Which of 13 crystals of space group P6_3/mmc has a mean nearest-neighbour distance of 2.5159 Å, within 0.0300 Å? The mean nearest-neighbour distance is calculated for one candidate at a time, with PBEsol in GPAW. For all candidates, the mean atomic mass is known in advance. The values are as follows.

| candidate | mean atomic mass (u) |
|---|---|
| TiP | 39.4 |
| AlBiO3 | 56.8 |
| TiNi2Sb | 71.8 |
| Ti3Ta2Si | 88.9 |
| Sn2CS | 70.4 |
| GaAu2 | 154.6 |
| Rh3W | 123.1 |
| HfNi2Sb | 104.4 |
| MnBe2 | 24.3 |
| Ir | 192.2 |
| BaLiSb | 88.7 |
| CsVCl3 | 58.0 |
| LiCdSn | 79.4 |

In crystals of space group P6_3/mmc, the mean atomic mass and the mean nearest-neighbour distance mostly rise together, as earlier results show. Those with a higher mean atomic mass thus tend to have a larger mean nearest-neighbour distance. This guided the search.

The first calculation, for Ir, gives 2.7079 Å. This exceeds the target. GaAu2 is chosen next, since its mean atomic mass of 154.6 u is lower. The result is 2.6921 Å. This is too high. A crystal with a lower mean atomic mass is next. This is Rh3W, with a mean atomic mass of 123.1 u. It gives 2.6788 Å. This lies above the target. A lower mean atomic mass is needed. HfNi2Sb has 104.4 u and gives 2.5662 Å. A straight line through the two latest results points to a mean atomic mass near 96.0 u. Ti3Ta2Si has a mean atomic mass of 88.9 u, the closest among those left. The result is 2.6479 Å. The result for Ti3Ta2Si goes against the rule of thumb. It lies further from the target. Factors other than the mean atomic mass matter as well. The search goes on. Since the value is too high, Sn2CS is tried next for its lower mean atomic mass of 70.4 u. It gives 2.5250 Å. The crystal meets the condition. The search took six runs.